### Screening crystals of space group Fm-3m by volume per atom

This search covers 16 crystals of space group Fm-3m. The goal is a volume per atom of 31.8 Å³, within 0.9 Å³. Each candidate is calculated in turn with PBEsol in Quantum ESPRESSO 7.5. For every candidate, the mean atomic mass is already available. The list follows.

```
candidate  mean atomic mass (u)
YF3                          36
Rb2TaBr6                     92
K2NaAlF6                     24
Sr2ZrNbO6                    46
K2LiMnF6                     25
Cs2SnCl6                     66
Sr2NbGaO6                    43
K2CuSbBr6                    74
Cs2MnH6                      36
K3SbCl6                      45
BaSr3                       100
LaPb2PO6                     68
MgZn7O8                      38
CrW3                        151
Cs2SnF6                      55
Ba2TaBiO6                    76
```

For crystals of space group Fm-3m, earlier data link mean atomic mass and volume per atom. A higher mean atomic mass mostly comes with a larger volume per atom. The search follows this link.

For YF3, the first candidate, the volume per atom is 10.4 Å³. The value falls short of the target. The search moves to a higher mean atomic mass. Rb2TaBr6 has 92 u and gives 31.6 Å³. This crystal is the one that was searched for.